### Finding the share of P replaced by As that gives NaPH6 (R-3m) the wanted lattice parameter a

This entry tracks the search for the share of P replaced by As that brings the lattice parameter a of NaPH6 (R-3m) to 6.45 Å, within 0.01 Å, using PET-OMat-S calculations in UPET. Runs exist for 0, 33.3, 66.7 and 100 % and for no other settings.

Starting at 0 %, we get 6.38 Å.

At the end of the range, the first run gave a value that is too low. That leaves settings on one side only. Next is 66.7 %, which gives 6.50 Å.

The last two points, joined by a straight line, hit the target at about 39 %. At 33.3 %, the nearest setting on offer, the result is 6.45 Å.

This lands within the tolerance around the target of 6.45 Å, so no further runs are needed.